The goal is to find, among 12 crystals of space group P-31m, one with a minimum optical phonon frequency of 83 cm⁻¹ ± 3 cm⁻¹. Each candidate is calculated with PET-OMat-S in UPET 0.3.1.

Previous calculations provide the mean nearest-neighbour distance of every candidate, as listed below.

| candidate | mean nearest-neighbour distance (Å) |
|---|---|
| TiW5N6 | 2.19 |
| MnAs2O6 | 1.91 |
| SrBi2O6 | 2.20 |
| CuAuSn2 | 2.74 |
| ZrW5N6 | 2.20 |
| PtAs2O6 | 1.93 |
| PbAs2O6 | 1.95 |
| Na2VF6 | 1.99 |
| SrNi2O6 | 1.93 |
| CdAs2O6 | 1.92 |
| SrPt2O6 | 2.06 |
| SrPd2O6 | 2.04 |

In earlier results for crystals of space group P-31m, the minimum optical phonon frequency is mostly lower where the mean nearest-neighbour distance is larger. The search relies on this within these crystals. The first candidate is SrPt2O6, with a minimum optical phonon frequency of 112 cm⁻¹. Since the value is too high, we choose SrBi2O6, whose mean nearest-neighbour distance is larger at 2.20 Å. The result is 82 cm⁻¹. This crystal meets the target of 83 cm⁻¹ within tolerance, so the search stops.